AlAuO2 (P6_3/mmc): biaxial strain in the (0001) plane needed for a chosen volume per atom

The question is at which biaxial strain in the (0001) plane the volume per atom of AlAuO2 (P6_3/mmc) comes to 11.396 Å³, within 0.020 Å³. It is settled by PBEsol calculations run in GPAW. Calculations are available at -1, -0.5, 0, +0.5 and +1 % and at no other settings.

First run at 0 % gives 11.226 Å³.

Current result too low, and stretching a crystal usually gives it more volume, so the search moves to +0.5 %. Result: 11.315 Å³.

A linear estimate from the last two runs points to about +0.96 %. The closest available setting, +1 %, gives 11.404 Å³.

Target reached within the tolerance after three runs, so no further runs are needed.